Problem: which of 12 crystals that contain silicon has a volume per atom of 14.3 Å³, within 0.3 Å³? The volume per atom is calculated with r2SCAN+rVV10 in VASP, one candidate at a time.

The mean atomic mass is already known for each candidate and is listed below.

\begin{tabular}{lr}
\hline
candidate & mean atomic mass (u) \\
\hline
Si4GeSn2C5 (P3m1) & 40.2 \\
ZrSi2C3 (P3m1) & 30.6 \\
SiGe3O8 (Immm) & 31.2 \\
Si2GeC2 (R3m) & 30.6 \\
Ru4Si3Pb (R3) & 87.0 \\
Si3GeC4 (Pmm2) & 25.6 \\
ZnCuAgSiSe4 (I-4) & 72.6 \\
MoSi (P2\_13) & 62.0 \\
SiC (P6\_3/mmc) & 20.0 \\
SrAlSiH (P3m1) & 35.9 \\
Co3NiSi8 (Pm-3m) & 38.3 \\
Zr3Ni2RuSi3 (P3m1) & 64.0 \\
\hline
\end{tabular}

For crystals that contain silicon, earlier results indicate that the volume per atom is mostly larger where the mean atomic mass is higher. The choice of candidates follows this trend.

1. The search begins with ZnCuAgSiSe4, which gives 22.3 Å³.
2. The last result is too high, so the next candidate has a lower mean atomic mass: Si3GeC4, with 25.6 u. It gives 11.3 Å³.
3. Linear estimate: mean atomic mass about 38.4 u. Nearest remaining candidate: Co3NiSi8, 38.3 u. Result: 12.5 Å³.
4. A straight line through the last two results puts the target at a mean atomic mass of about 57.4 u. Of the remaining candidates, MoSi comes nearest (62.0 u). It gives 14.3 Å³.

This is the crystal that was looked for. The search took four runs.